Effect of share of Ge replaced by Si on the formation energy of HfRhGe (P-62m)

At which share of Ge replaced by Si does the formation energy of HfRhGe (P-62m) equal −0.9230 eV/atom, within 0.0090 eV/atom? The question is answered by PBE calculations in VASP 6.6.1. Results may be obtained at 0, 33.3, 66.7 and 100 %, but not at intermediate or other settings.

Starting at 66.7 %, the calculation gives −0.9887 eV/atom. The value lies below the target. To establish the direction, a second run is made at 0 %, with the result −0.8629 eV/atom. The straight line through the two most recent points crosses the target at about 32 %. A run at 33.3 %, the nearest available setting, gives −0.9223 eV/atom. This result lies within the tolerance, and the search ended.